Biaxial strain in the (100) plane required for a target minimum direct gap of SiGeSnN4 (Pm)

The biaxial strain in the (100) plane is sought at which SiGeSnN4 (Pm) has a minimum direct gap of 1.82 eV within 0.01 eV. Each run is a PBE calculation in CP2K 2026.2. The structures used here are those relaxed with PBEsol. Runs can be performed at -3.6, -2.4, -1.2 and 0 % and at no other setting.

The first run, at 0 %, gives 1.89 eV. With the first run at an extreme setting giving too high a value, the search can continue on one side only. It continues with -1.2 %, which gives 1.87 eV.

A linear estimate from the last two runs puts the target near -4.2 %. The closest setting available is -3.6 %, which gives 1.73 eV. By a straight line through the last two results, the target lies at about -2.1 %. Run at the nearest setting, -2.4 %: 1.82 eV. The target 1.82 eV is met within the tolerance, which ends the search after four runs.